Finding the share of Al replaced by Ga at which AlAs (zinc blende) reaches a target band gap

Here the task is to find which share of Al replaced by Ga gives AlAs (zinc blende) a band gap of 0.997 eV, within 0.030 eV, and PBEsol calculations in GPAW do the work. We're limited here, because the only settings available for a run are 0, 25, 50, 75 and 100 %.

We start at 100 %, which gives 0.379 eV.

An extreme setting was tried first, and its value is too low. The search therefore moves to the remaining side, starting with 50 %, which yields 0.994 eV.

That is close enough, and with two runs made the search is finished.